# Searching among crystals of four elements for a given net spin moment per atom

Which of 12 crystals of four elements has a net spin moment per atom of 0.186 μB, within 0.040 μB? To answer this, we calculate the net spin moment per atom of one candidate after another with optB88-vdW in VASP 6.6.1. The geometries were not optimized anew: they had been relaxed beforehand with PBEsol.

For each candidate, the density of states near the Fermi level has already been calculated. The table gives these values.

```json
[
  {"candidate": "YTiAl2O6 (P4/mmm)", "DOS within 0.2 eV of the Fermi level (states/eV per atom)": 0.23},
  {"candidate": "HfMnSi2Pb2 (C2/m)", "DOS within 0.2 eV of the Fermi level (states/eV per atom)": 0.64},
  {"candidate": "Co3Pd2PtSi3 (Amm2)", "DOS within 0.2 eV of the Fermi level (states/eV per atom)": 0.87},
  {"candidate": "Mn3Co3Ni2N2 (P4mm)", "DOS within 0.2 eV of the Fermi level (states/eV per atom)": 1.18},
  {"candidate": "Li2AlNiO4 (C2/m)", "DOS within 0.2 eV of the Fermi level (states/eV per atom)": 0.25},
  {"candidate": "Co3Pd2RuSi3 (Amm2)", "DOS within 0.2 eV of the Fermi level (states/eV per atom)": 0.87},
  {"candidate": "BaNbMnAs2 (I-4m2)", "DOS within 0.2 eV of the Fermi level (states/eV per atom)": 0.49},
  {"candidate": "MnFe2Pd5Pt2 (P4mm)", "DOS within 0.2 eV of the Fermi level (states/eV per atom)": 1.04},
  {"candidate": "MnFe2Ni2Pt3 (Pmmm)", "DOS within 0.2 eV of the Fermi level (states/eV per atom)": 0.91},
  {"candidate": "Mn2CdNi4Si (R-3m)", "DOS within 0.2 eV of the Fermi level (states/eV per atom)": 0.63},
  {"candidate": "Sr2HfRuO6 (I4/m)", "DOS within 0.2 eV of the Fermi level (states/eV per atom)": 0.28},
  {"candidate": "MnCo3Si3Pb (R3)", "DOS within 0.2 eV of the Fermi level (states/eV per atom)": 0.58}
]
```

Among crystals of four elements, a higher density of states near the Fermi level has mostly gone together with a larger net spin moment per atom in earlier results. We use this tendency to choose among the candidates.

Starting with YTiAl2O6, we obtain 0.100 μB. The result falls short of the target. We therefore turn to Sr2HfRuO6, whose density of states near the Fermi level is higher at 0.28 states/eV per atom, and obtain 0.200 μB. The value is within the tolerance of the target, and this crystal is the one sought.